The aim was a density of states near the Fermi level of 0.631 states/eV per atom for ZrHfCo4Si4 (Cmmm), within 0.006 states/eV per atom, by adjusting the strain along [010] under uniaxial stress. All runs were PBE calculations in Quantum ESPRESSO 7.5. We can run at -3, -1.5, 0, +1.5 and +3 %, but not at anything in between or beyond those.

The first run, at 0 %, gave 0.560 states/eV per atom. Since the result is below the target and one run says nothing about the direction, I ran a second calculation at +3 %, which came to 0.517 states/eV per atom. That step went the wrong way, so the next run was at −1.5 %, on the other side. It gave 0.594 states/eV per atom. A straight line through the last two runs reaches the target at about −3.7 %. The nearest available setting is −3 %, which gave 0.630 states/eV per atom. That falls within the tolerance, so no further runs were needed.